### Mean nearest-neighbour distance of SrZnO2 (Pnma) as a function of thickness of a film with (100) faces

Calculations with PET-MAD-S 1.6 in UPET are used to identify the thickness of a film with (100) faces that brings the mean nearest-neighbour distance of SrZnO2 (Pnma) to 2.026 Å, within 0.003 Å. For this purpose, computations are limited to the values 5.8, 8.7, 11.6 and 14.5 Å.

The starting point is 11.6 Å, which gives 2.039 Å. As the value is too high and the direction of change is not yet known, a second run at 5.8 Å is performed, with a result of 2.000 Å. The target is enclosed by the values obtained at 5.8 Å and 11.6 Å. A run at 8.7 Å, situated between the two, produces 2.025 Å. The target is thereby reached within the tolerance, and the search closes after three runs.